Calculations with PBE in ABINIT 10.8.3 serve to locate the share of Tl replaced by In at which Tl3SbS4 (I-43m) reaches a lattice parameter a of 7.8165 Å, within 0.0060 Å. Runs are possible at 0, 33.3, 66.7 and 100 % only, so the answer has to be one of these settings.

At 0 %, the first run yields 7.8886 Å. With the first setting already at the limit of the range and its result too high, every remaining candidate lies on one side. Next in line is 33.3 %, with a result of 7.8529 Å.

From a linear estimate through the last two runs, the target lies near 67 %, so the next run is at 66.7 %, the closest setting available. It gives 7.8170 Å. With this value inside the tolerance, the search stops after three runs.

The complete set of runs, in the order in which they were made, is given in the table below.

| share replaced (%) | a (Å) |
|---|---|
| 0 | 7.8886 |
| 33.3 | 7.8529 |
| 66.7 | 7.8170 |